Using PET-OMAD-S in UPET 0.3.1, we calculate the surface energy of 10 films with (0001) faces that contain oxygen one at a time until one comes to 1.68 J/m², within 0.05 J/m². For each candidate, the mean nearest-neighbour distance is available from previous calculations and is listed below.

```
candidate     crystal structure    film  mean nearest-neighbour distance (Å)
SiO2(0001)               P3_221   5.5 Å                                 1.58
GaInO3(0001)                R-3   4.7 Å                                 1.99
In2O3(0001)                R-3c   9.8 Å                                 2.08
ZnSnO3(0001)                R-3  18.7 Å                                 2.00
MgTiO3(0001)                R-3  13.9 Å                                 1.89
Al2O3(0001)              P3_121   8.3 Å                                 1.71
MgNiO3(0001)                R-3   9.0 Å                                 1.89
Y2O3(0001)                P-3m1   5.9 Å                                 2.27
SnO2(0001)               P3_121  10.4 Å                                 1.94
Lu2O3(0001)               P-3m1  11.4 Å                                 2.23
```

To choose the next candidate, we rely on a trend seen in earlier results for films with (0001) faces that contain oxygen: a larger mean nearest-neighbour distance mostly comes with a lower surface energy. The first candidate is MgTiO3(0001), and its surface energy comes out as 1.10 J/m². Too low, so we move to a smaller mean nearest-neighbour distance and try Al2O3(0001) (1.71 Å). Its result is 1.48 J/m². From the last two results, a straight line reaches the target at a mean nearest-neighbour distance of about 1.62 Å. We take SiO2(0001) (1.58 Å), the nearest remaining candidate, and get 2.35 J/m². No untried candidate has a mean nearest-neighbour distance between 1.58 Å and 1.71 Å, which is where the results so far and the search rule place the wanted crystal. The search therefore closes here, after three runs, with Al2O3(0001)'s 1.48 J/m² as the closest result.